Determination of the biaxial strain in its plane at which ZrTi3P2Te4 (single layer) attains a target work function

The aim was to find the biaxial strain in its plane at which the work function of ZrTi3P2Te4 (single layer) reached 5.10 eV within 0.01 eV. This was determined from PW91 calculations in GPAW 26.7.0. Before the properties were calculated, each structure had been relaxed at the PBEsol level. The grid of settings comprised 0, +1.5, +3 and +4.5 % only.

The search began at +1.5 %, where the value was 4.99 eV. As the first result lay below the target and its dependence on the setting was not yet known, the next run was made at +3 %. This gave 5.05 eV. The straight line through the previous two runs crossed the target at about +4.3 %. At +4.5 %, the setting nearest to this, the value was 5.10 eV. The value was within the tolerance, and the search was complete after three runs.